At which strain along [100] under uniaxial stress does the volume per atom of LiCoF4 (P2_1/c) hit 11.305 Å³, within 0.010 Å³? We find out by running PBE calculations in VASP. The choice is restricted to the settings we can actually run, which are -2, -1, 0, +1 and +2 %.

First up is 0 %, giving 11.210 Å³. So far the result is too low. We know that stretching a crystal usually gives it more volume, so that points to +2 % as the next setting. It gives 11.307 Å³.

Good enough: it is inside the tolerance band around 11.305 Å³, so no further runs are needed. Interpolated between runs, the setting for exactly 11.305 Å³ comes to about +1.96 %.